Using PET-OMAD-S in UPET 0.3.1, we calculate the elastic constant C44 of 10 crystals that contain nitrogen one by one until one reaches 196 GPa within 5 GPa.

From earlier calculations, the formation energy of each candidate is known:

```
candidate  structure  formation energy (eV/atom)
Ti4AlInN2      P-6m2                     −1.2706
TiMoN2        P4/mmm                     −1.1028
HfMoN          I-4m2                     −0.9066
Zr5C2N3         R-3m                     −1.6099
ZrTi2W3N6       P3m1                     −1.0248
Hf3NbN4         R-3m                     −1.7475
Sc2GaInN4       R-3m                     −1.0113
AlIn2N3        P-3m1                     −0.2442
Si3N4           P31c                     −1.2561
HfTiMoN3        P3m1                     −1.3749
```

Earlier work on crystals that contain nitrogen shows the elastic constant C44 mostly falling as the formation energy rises, so candidates with a higher formation energy are expected to have a lower elastic constant C44.

Our first calculation, on Sc2GaInN4, returns 73 GPa.

The result falls short of the target. We therefore pick Hf3NbN4, whose formation energy is lower at −1.7475 eV/atom, and obtain 203 GPa.

A linear estimate from the last two results suggests a formation energy of about −1.7079 eV/atom. Among those left, Zr5C2N3 is nearest, at −1.6099 eV/atom. Its result is 172 GPa.

After three runs, the search ends without a match. The results so far and the search rule place the formation energy of the wanted crystal between −1.7475 eV/atom and −1.6099 eV/atom, yet none of the untried candidates falls in that range. The closest result belongs to Hf3NbN4, at 203 GPa.